The task is to find the biaxial strain in the (001) plane at which Hf4Al6CuAu (C2/m) has a mean nearest-neighbour distance of 2.708 Å. A result within 0.001 Å counts. We use PBEsol in VASP. We can only run the calculation at a fixed set of settings. These are -0.5, 0, +0.5 and +1 %.

The first run is at 0 %. It gives 2.700 Å.

We are too low at the moment. Recall that stretching a crystal usually moves its atoms apart. This points us to +0.5 %, which gives 2.708 Å.

That meets the tolerance. No further runs are needed.